To find at which strain along [010] under uniaxial stress the density of W3MoSe8 (Pmm2) comes to 8.70 g/cm³, within 0.01 g/cm³, we ran calculations with PET-OMat-S+D3(BJ) in UPET 0.3.1. Calculations can be run only at the following settings: 0, +1.2, +2.4 and +3.6 %.

At 0 %, the first calculation gives 8.88 g/cm³.

The value so far is too high. Since stretching a crystal usually lowers its density, the next run moves to +1.2 %, which gives 8.79 g/cm³.

Drawing a straight line through the last two results gives about +2.4 % for the target. The closest setting that can be run is +2.4 %. It gives 8.70 g/cm³.

That result is close enough to 8.70 g/cm³, and the search stops.